Finding the thickness of a film with (110) faces that gives LiAgF2 (I-42d) a target minimum direct gap

At which thickness of a film with (110) faces does the minimum direct gap of LiAgF2 (I-42d) come to 3.0 eV, within 0.1 eV? Calculations with PBE in CP2K answer this. No values are stored for settings other than 3.7, 5.5, 7.3 and 9.2 Å.

The search opens with a run at 7.3 Å, which gives 2.1 eV. This is too low, and one run does not show which way to go, so a second run follows at 9.2 Å. It gives 1.9 eV.

The wrong way, then. A run on the opposite side, at 5.5 Å, gives 2.4 eV. The change went the right way and fell short, so the search continues to 3.7 Å, where the result is 2.9 eV. With the target of 3.0 eV met within the tolerance, the search ends.

For reference, the runs described above appear in the following table in the sequence in which they were performed.

```
thickness (Å)  minimum direct gap (eV)
7.3                                2.1
9.2                                1.9
5.5                                2.4
3.7                                2.9
```